## Share of Ga replaced by Al as a handle on the formation energy of Ga3Se2S (single layer)

Here's the question: at which share of Ga replaced by Al does the formation energy of Ga3Se2S (single layer) reach -0.7733 eV/atom, to within 0.0080 eV/atom? We answer it with PBE calculations in GPAW 26.7.0. The runs available to us cover 0, 33.3, 66.7, 83.3 and 100 %, and nothing in between.

We start at 66.7 % and get -0.7284 eV/atom. Since the value is above the target and one run doesn't show the direction, we add a second run at 83.3 %, which gives -0.7436 eV/atom. Still short of the target after that step, so the next run goes further, to 100 %. It gives -0.7710 eV/atom. So we are within the tolerance of the target and can stop here.

Now lining up the runs in the order they were made gives the following table.

| share replaced (%) | formation energy (eV/atom) |
|---|---|
| 66.7 | -0.7284 |
| 83.3 | -0.7436 |
| 100 | -0.7710 |